At what strain along [11-20] under uniaxial stress does AlN (wurtzite) reach a minimum direct gap of 5.779 eV, within 0.010 eV? To find out, I run calculations with G0W0@LDA in ABINIT. The structures used here come from earlier relaxations with PBEsol. The setup allows runs at 0, +0.8, +1.6 and +2.4 %, with no settings in between or beyond these.

The first run, at +1.6 %, gives 5.716 eV.

The value is too low, but one point does not show the direction. I try 0 % next, which gives 5.851 eV.

From the last two runs, a linear estimate gives +0.85 %. The closest setting available is +0.8 %, and it gives 5.784 eV.

This lies within the tolerance of the target, so the search ends here.

The table below lists all runs described above, in the order in which they were made.

| strain (%) | minimum direct gap (eV) |
|---|---|
| 1.6 | 5.716 |
| 0 | 5.851 |
| 0.8 | 5.784 |